**Effect of share of B replaced by Ga on the maximum gap near the Fermi level of BN (P6_3/mmc)**

The share of B replaced by Ga is varied until the calculated maximum gap near the Fermi level of BN (P6_3/mmc) comes within 0.1 eV of 4.7 eV. All runs use r2SCAN+rVV10 in the unnamed code. Runs are restricted to the settings 0, 3.12, 5.56 and 12.5 %.

The first run, at 5.56 %, gives 4.0 eV. Since the value is too low and its dependence on the setting is not yet known, a further run is made at 3.12 %. It gives 4.3 eV.

Since the last step moved toward the target without reaching it, the setting is taken further, to 0 %, giving 4.7 eV. This satisfies the tolerance. In total the search comprised three runs.

All calculations described above are summarized below in chronological order.

```
share replaced (%)	max. gap near the Fermi level (eV)
5.56	4.0
3.12	4.3
0	4.7
```